Tuning Ge4Se3S (P2_1) to a wanted band gap by varying the strain along [010] under uniaxial stress

To find the strain along [010] under uniaxial stress that brings the band gap of Ge4Se3S (P2_1) to 0.864 eV (within 0.020 eV), I ran a series of rev-vdW-DF2 calculations with Quantum ESPRESSO 7.5. The settings available are -2.4, -1.2, 0, +1.2 and +2.4 %. No other values can be run.

The first run, at 0 %, gives 0.785 eV. This falls short of the target. To find out which way to move, the next run is at −2.4 %, and it comes out at 0.631 eV.

From the last two results, a straight line hits the target at roughly +1.2 %. The nearest setting, +1.2 %, gives 0.859 eV. That meets the target within the tolerance, and the search ends here.